# Search for a specified Fermi velocity in crystals that contain bismuth

Which of 10 crystals that contain bismuth has a Fermi velocity of 11.6 ×10⁵ m/s, within 0.3 ×10⁵ m/s? We answer this by calculating the Fermi velocity of one candidate after another with RPBE in GPAW. All structures used here were relaxed beforehand with PBEsol. The mean atomic mass of each candidate is already known and is listed below.

| candidate | structure | mean atomic mass (u) |
|---|---|---|
| AuBiSe2 | P3m1 | 141 |
| TlBi | CsCl type | 207 |
| CuAgPdBi | P3m1 | 122 |
| CuAgAuBi | P3m1 | 144 |
| CoCuAgBi | P3m1 | 110 |
| AuBiTe2 | P3m1 | 165 |
| InAgBi | Imm2 | 144 |
| Cu2AgBi | F-43m | 111 |
| PdBi | NiAs type | 158 |
| PbBi | rock salt | 208 |

The choice of candidates follows a trend from earlier results for crystals that contain bismuth: a higher mean atomic mass mostly comes with a higher Fermi velocity.

The first candidate is Cu2AgBi, with a calculated Fermi velocity of 7.5 ×10⁵ m/s. The value is too low. We therefore turn to PdBi, whose mean atomic mass is higher at 158 u, and obtain 8.6 ×10⁵ m/s. To raise the result, we select TlBi, with a higher mean atomic mass of 207 u. Its value is 11.7 ×10⁵ m/s. The search is thus complete after three runs, with this crystal as the result.